Among 13 crystals that contain molybdenum, we look for one with a formation energy of −0.8255 eV/atom, within 0.0300 eV/atom. The formation energy is calculated with optB88-vdW in VASP 6.6.1 for one candidate after another. Earlier calculations have already provided the mean nearest-neighbour distance for all candidates. They are collected in the following table.

```
candidate  structure  mean nearest-neighbour distance (Å)
Ta3Mo5         Im-3m                                 2.78
CoMo            Pmma                                 2.59
NiPtMo2         P2/m                                 2.67
MoSi2         P6_222                                 2.58
TaW2Mo          Pmmm                                 2.77
TaMoN2      P6_3/mmc                                 2.19
LaMo2B2       I4/mmm                                 2.48
CrAlMo          I4mm                                 2.57
ZrMo3N4        P-6m2                                 2.17
WMoN          I4_1md                                 2.12
TiMo       CsCl type                                 2.73
TaW2Mo          P4mm                                 2.77
MoP          WC type                                 2.47
```

To choose the next candidate, we use a trend seen in earlier results for crystals that contain molybdenum: where the mean nearest-neighbour distance is larger, the formation energy is mostly higher as well.

Our first candidate, MoP, has a formation energy of −0.6321 eV/atom. Since we are above the target, we choose a crystal with a smaller mean nearest-neighbour distance. TaMoN2, at 2.19 Å, gives −0.8418 eV/atom. That is close enough to the target of −0.8255 eV/atom, so this crystal is our answer.